This search concerned the pressure needed for GeO2 (rutile) to reach an isotopically pure lattice thermal conductivity at 300 K of 51.5 W/(m K), within 0.6 W/(m K). The isotopically pure lattice thermal conductivity at 300 K was calculated with PBEsol, using VASP. Runs were possible at 0, 3, 6 and 9 GPa and at no intermediate or further settings.

Starting at 0 GPa, the first result was 42.7 W/(m K). Since the first run was at the limit of the range and gave too low a value, every remaining candidate lay on one side of it. The following run used 6 GPa and returned 51.7 W/(m K). That value was close enough to 51.5 W/(m K), and no further runs were made. In total the search took two runs.